Finding a crystal with a target effective electron mass among crystals of space group I-4

The task: among 11 crystals of space group I-4, find one with an effective electron mass of 0.16 mₑ, within 0.03 mₑ. Each candidate takes a PBEsol calculation in GPAW, run one after another.

From earlier calculations we already know the minimum direct gap for each candidate:

| candidate | minimum direct gap (eV) |
|---|---|
| ZnAu2SiS4 | 0.61 |
| BaSrHfTiO6 | 2.54 |
| NaAl2AgTe4 | 1.44 |
| Be4HgTe5 | 2.25 |
| Al2AsPO8 | 4.68 |
| Ag2GePbSe4 | 0.96 |
| GaCu2BSe4 | 0.89 |
| Li2CdSiSe4 | 2.45 |
| BaCaWMoO8 | 3.77 |
| InAsS4 | 2.05 |
| Mg5Te4Se | 2.30 |

We can use a trend from earlier results: in crystals of space group I-4, a larger minimum direct gap usually comes with a larger effective electron mass. We start with GaCu2BSe4. Its effective electron mass comes out as 0.10 mₑ. Since the value is too low, the next candidate has a larger minimum direct gap: NaAl2AgTe4 with 1.44 eV, giving 0.15 mₑ. So this is the crystal we wanted, found after two runs.